## Finding the biaxial strain in the (0001) plane that gives FeCo2 (P-6m2) a target volume per atom

At which biaxial strain in the (0001) plane does the volume per atom of FeCo2 (P-6m2) reach 9.685 Å³, within 0.050 Å³? Calculations with PET-OMat-S in UPET 0.3.1 answer this. The available settings are -2.4, 0, +1.2 and +2.4 %. Runs at other settings are not possible.

The first run, at 0 %, gives 10.009 Å³.

The value is too high, and stretching a crystal usually gives it more volume. The next setting is therefore -2.4 %, with a result of 9.668 Å³.

This meets the target 9.685 Å³ within the tolerance. The search ends here, after two runs.

Interpolated setting for exactly 9.685 Å³: about -2.28 %.